The aim is to find the pressure that brings the Fermi velocity of TiAlW (P-6m2) to 5.09 ×10⁵ m/s within 0.01 ×10⁵ m/s. We calculate this with PBEsol in the unnamed plane-wave code. We compute this quantity only at 0, 2.5, 5 and 7.5 GPa.

The first run, at 0 GPa, gives 5.03 ×10⁵ m/s.

Because the first run sits at an extreme setting and its value falls short of the target, every remaining candidate lies on one side. The next run uses 2.5 GPa and yields 5.09 ×10⁵ m/s. This meets the target: 2.5 GPa gives 5.09 ×10⁵ m/s.